### Determination of the biaxial strain in the (0001) plane that yields a target band gap in WMoTe2Se2 (P-6m2)

We determine the biaxial strain in the (0001) plane at which the band gap of WMoTe2Se2 (P-6m2) reaches 0.397 eV to within 0.010 eV, using GLLB-SC calculations performed with GPAW 26.7.0. All calculations were performed on structures previously relaxed at the r2SCAN+D3(BJ) level. In the present work, only the settings -0.5, 0, +0.5 and +1 % were accessible to calculation.

A first calculation is made at 0 %, giving 0.477 eV.

The first value is above the target, and a single point cannot show the trend. A run at -0.5 % therefore follows, giving 0.559 eV.

A linear estimate based on the last two runs places the target near +0.49 %. The closest available setting is +0.5 %, which yields 0.398 eV.

With this result inside the tolerance, the search is complete after three runs in total.